The question is which of 13 crystals of three elements reaches a volume per atom of 10.5 Å³, within 0.8 Å³. Candidates are calculated one after another using optB88-vdW in VASP.

Candidates with their known mean atomic mass:

| candidate | mean atomic mass (u) |
|---|---|
| Y2AlN3 (P6_3mc) | 41.1 |
| TiCrC (P3m1) | 37.3 |
| SnSbBr (P3m1) | 106.8 |
| NiCu2Pb (Heusler) | 98.2 |
| PbZrO3 (cubic perovskite) | 69.3 |
| LuAgF4 (R-3m) | 59.8 |
| Ti7NbC4 (R3m) | 39.7 |
| InCuTe2 (R3m) | 108.4 |
| YAlO3 (R-3c) | 32.8 |
| SnAsBr (P3m1) | 91.2 |
| NiIrSi2 (Pmm2) | 76.8 |
| Hf2CO (R-3m) | 96.2 |
| NbMoB4 (Immm) | 38.7 |

Earlier results for crystals of three elements show that those with a higher mean atomic mass mostly have a larger volume per atom. This guides the choice.

First candidate: SnAsBr, with a volume per atom of 29.0 Å³. That is too high, so the next candidate should have a lower mean atomic mass: YAlO3, with 32.8 u, which gives 10.2 Å³. The search ends here, with this crystal as the answer.